# Finding a target maximum zone-centre phonon frequency without LO shift among crystals that contain tungsten

Question: which of 10 crystals that contain tungsten has a maximum zone-centre phonon frequency without LO shift of 289.1 cm⁻¹, within 20.0 cm⁻¹? Method: PET-OMat-S+D3(BJ) in UPET 0.3.1, one candidate per run.

The volumes per atom of the candidates come from earlier calculations. They are as follows.

<table>
<tr><th>candidate</th><th>volume per atom (Å³)</th></tr>
<tr><td>W2MoSi6 (C222)</td><td>13.14</td></tr>
<tr><td>WMo2Si6 (C222)</td><td>13.10</td></tr>
<tr><td>V2WMoO10 (P-4)</td><td>13.62</td></tr>
<tr><td>WMo3Se2S6 (Cm)</td><td>18.07</td></tr>
<tr><td>GaCuW2O8 (P2)</td><td>11.03</td></tr>
<tr><td>WMoTe4 (C2/m)</td><td>24.32</td></tr>
<tr><td>WMoSe3S (Pmn2_1)</td><td>19.26</td></tr>
<tr><td>W2Mo2Te3S5 (Cm)</td><td>20.89</td></tr>
<tr><td>WSeS (P6_3mc)</td><td>18.71</td></tr>
<tr><td>W2TeSe3 (Pmm2)</td><td>21.22</td></tr>
</table>

Earlier results for crystals that contain tungsten show that a larger volume per atom mostly goes with a lower maximum zone-centre phonon frequency without LO shift. This guides the choice of candidates.

GaCuW2O8 is calculated first. It gives 825.8 cm⁻¹.

Above the target. The search turns to W2TeSe3, whose volume per atom is 21.22 Å³, a larger value. Its result is 298.3 cm⁻¹.

The crystal meets the target. No further candidates are needed.